**Searching among chlorine-doped crystals for a wanted change in volume per atom**

Using r2SCAN in VASP, we calculate the change in volume per atom of 13 chlorine-doped crystals one by one until a value of 3.124 %, within 0.200 %, turns up.

The table below lists the distance to the site's neighbours for each candidate, taken from earlier calculations.

```
candidate    crystal structure                      defect  mean distance to neighbours (Å)
Mg3TeSeS                  Imm2  Cl-doped, cell of 30 atoms                           2.6904
Zr2SnC                P6_3/mmc  Cl-doped, cell of 32 atoms                           2.5124
Zr3TiC4                  Pm-3m  Cl-doped, cell of 32 atoms                           2.4856
Cs2Al2As2O7               Imm2  Cl-doped, cell of 26 atoms                           2.3147
ZrHf2C3                  P-3m1  Cl-doped, cell of 24 atoms                           2.5214
TiWC2                     R-3m  Cl-doped, cell of 52 atoms                           2.4843
Zn6TeSe3S2                  Pm  Cl-doped, cell of 24 atoms                           2.5957
PbSe2                   I4/mcm  Cl-doped, cell of 24 atoms                           2.9592
KBr                  CsCl type  Cl-doped, cell of 32 atoms                           3.3868
BeTe               zinc blende  Cl-doped, cell of 54 atoms                           2.5543
BaWO4                   I4_1/a  Cl-doped, cell of 24 atoms                           2.4207
Re3MoO12                P4/mmm  Cl-doped, cell of 32 atoms                           2.3387
CsAg2Br3                  Cmcm  Cl-doped, cell of 24 atoms                           2.7424
```

For chlorine-doped crystals, earlier results show that the change in volume per atom is mostly smaller where the distance to the site's neighbours is larger. We let this guide the search.

1. For Cl-doped BeTe, the first crystal calculated, the change in volume per atom is -0.581 %.
2. The result is below the target, which points to a crystal with a smaller distance to the site's neighbours. For Cl-doped Cs2Al2As2O7, with a distance to the site's neighbours of 2.3147 Å, the value obtained is 5.743 %.
3. A straight line through the last two results puts the target at a distance to the site's neighbours of about 2.4139 Å. Of the remaining candidates, Cl-doped BaWO4 comes closest, with 2.4207 Å, and gives 3.252 %.

This crystal meets the target, and the search ends after three runs.